## Uniaxial stress of ScNiSb (half-Heusler) as a function of strain along [001] under uniaxial stress

At which strain along [001] under uniaxial stress does the uniaxial stress of ScNiSb (half-Heusler) come to 2.229 GPa, within 0.500 GPa? Calculations with PET-OMat-S+D3(BJ) in UPET 0.3.1 give the answer. Results can be looked up for the settings -2.4, -1.2, +1.2 and +2.4 %, but not for any intermediate setting.

Starting at -2.4 %, we obtain -4.971 GPa. We know that more stretching needs more tensile stress. With the value too low, the next run uses -1.2 % and gives -2.365 GPa. A linear estimate from the last two runs puts the target near +0.9 %. We use the closest available setting, +1.2 %, and get 2.262 GPa. That is close enough to the target of 2.229 GPa, and the search ends after three runs.